The aim here is to find the strain along [010] under uniaxial stress at which GaIn5P6 (Pm) attains a minimum direct gap of 0.45 eV, to within 0.01 eV. The answer comes from calculations with LDA, run in Quantum ESPRESSO 7.5. Within this study, a crystal can be computed at -4.5, -3, -1.5 and 0 % only.

The search begins at 0 %, where the result is 0.57 eV.

With the extreme setting of the first run giving too high a result, every remaining candidate lay on a single side of it. Of these, -3 % was tried next, and the calculation returned 0.45 eV. The result falls within the tolerance, which concludes the search.